# Which of the crystals of three elements meets a set density

Which of 12 crystals of three elements has a density of 5.11 g/cm³, within 0.20 g/cm³? We calculate the density one candidate at a time with CHGNet 0.3.0+D3(BJ) in the chgnet package. Each candidate's mean atomic mass is known beforehand and given below.

```
candidate         structure  mean atomic mass (u)
LiNbO3                 C2/m                  29.6
HfGeO4                 Cmmm                  52.5
Sr2NCl                 R-3m                  56.2
K10IN3                P-6m2                  40.0
RbZn4As3             P4/mmm                  71.5
Cd2SeS                P-4m2                  84.0
Cd2SeS                  R3m                  84.0
BaSnO3     cubic perovskite                  60.8
HfSn3Se8              P-3m1                  97.2
NaBF4                  Cmcm                  18.3
CdZnS2                 P3m1                  60.5
SrZrO3               I4/mcm                  45.4
```

The choice is guided by earlier results for crystals of three elements: where the mean atomic mass is higher, the density is mostly higher as well.

We start with K10IN3, which gives 1.90 g/cm³.

The value lies below the target. Next is Cd2SeS (P-4m2), whose mean atomic mass of 84.0 u is higher, and it gives 5.18 g/cm³.

The search is therefore over: this crystal meets 5.11 g/cm³.